## A target density of states near the Fermi level among crystals of space group I4_1/amd

The candidates are 12 crystals of space group I4_1/amd. The goal is a density of states near the Fermi level of 0.50 states/eV per atom, within 0.01 states/eV per atom. Each candidate is calculated separately with r2SCAN in GPAW 26.7.0. The following table lists the volume per atom of each candidate. These values come from earlier calculations.

| candidate | volume per atom (Å³) |
|---|---|
| In | 27.1 |
| Bi | 33.5 |
| InAgSe2 | 22.6 |
| Sb | 28.9 |
| NbO2 | 11.7 |
| Ge | 18.6 |
| SrSi2 | 22.9 |
| SbO2 | 15.3 |
| Al | 18.8 |
| Si | 15.3 |
| Sn | 27.4 |
| Pb | 31.9 |

Earlier results for crystals of space group I4_1/amd show that those with a larger volume per atom mostly have a higher density of states near the Fermi level. This guides the choice of candidates.

Candidate one is NbO2. It yields 0.24 states/eV per atom. This result is too low. The next candidate therefore has a larger volume per atom. It is In, with a volume per atom of 27.1 Å³. Its result is 0.50 states/eV per atom. This is the crystal the search was looking for. It was found after two runs.